### Picking out one of the films that contain copper by its work function

Out of 10 films that contain copper, which one has a work function of 4.446 eV within 0.030 eV? Candidates are calculated one at a time with PBEsol in VASP 6.6.1 to answer this. For each candidate, the mean nearest-neighbour distance is known from previous calculations and is shown below.

| candidate | crystal structure | film | mean nearest-neighbour distance (Å) |
|---|---|---|---|
| ZnCu(110) | CsCl type | 6.2 Å | 2.5025 |
| CuF2(010) | P2_1/c | 4.6 Å | 1.9448 |
| Ni2CuRu2(001) | C2/m | 5.4 Å | 2.4790 |
| CuAg(11-20) | P3m1 | 8.2 Å | 2.5121 |
| Al3CuAg(11-20) | P3m1 | 8.4 Å | 2.5244 |
| Al7Cu(110) | Pmmm | 9.1 Å | 2.7088 |
| Cu3Au3Pd2(111) | – | 9 Å, Cu at the surface | 2.6231 |
| NiCu5(010) | – | 11 Å, Cu at the surface | 2.4714 |
| CuAg2Sn(100) | Pmmn | 6.9 Å | 2.8031 |
| CuAgSn(001) | I4/mmm | 12.6 Å | 2.6934 |

For films that contain copper, earlier results show that the work function is mostly smaller where the mean nearest-neighbour distance is larger, so the search follows that trend. CuF2(010) was calculated first and gives a work function of 7.263 eV. That is too high, so the next candidate should have a mean nearest-neighbour distance that is larger: CuAgSn(001), with 2.6934 Å. It gives 4.434 eV. That matches the target of 4.446 eV, and the search ends after two runs.